Which of these 12 crystals of four elements has a minimum direct gap of 0.529 eV, within 0.090 eV? We find out by running LDA in GPAW 26.7.0 on one candidate at a time. We know the formation energy of every candidate from earlier calculations. The table shows them.

| candidate | formation energy (eV/atom) |
|---|---|
| Ga3InSeS3 (P3m1) | −0.6352 |
| LiIn2AgSe4 (I-4) | −0.6002 |
| BaMgFeH6 (F-43m) | −0.4364 |
| Cs2Pb2Br3Cl3 (Cm) | −1.5871 |
| Mg3Zn2Cd3Se8 (Pm) | −0.8226 |
| MgSnSeS (R3m) | −0.8930 |
| AlGa2InAs4 (P-42m) | −0.3144 |
| ZrHfPb2O6 (P4mm) | −2.8123 |
| Zn2HgTe2Se (I-4m2) | −0.3700 |
| La2LuNbO7 (Ama2) | −3.6646 |
| Al2InP2N (I-4m2) | −0.5522 |
| Mg2AlCuSe4 (I-42m) | −0.9135 |

We lean on a trend from earlier results. In crystals of four elements, the ones with a higher formation energy mostly show a smaller minimum direct gap, and that tells us where to look. First up is ZrHfPb2O6. It comes out at 2.555 eV. That lands too high. We choose AlGa2InAs4, which has a higher formation energy of −0.3144 eV/atom, and get 0.478 eV. This crystal meets 0.529 eV, and we need to look no further.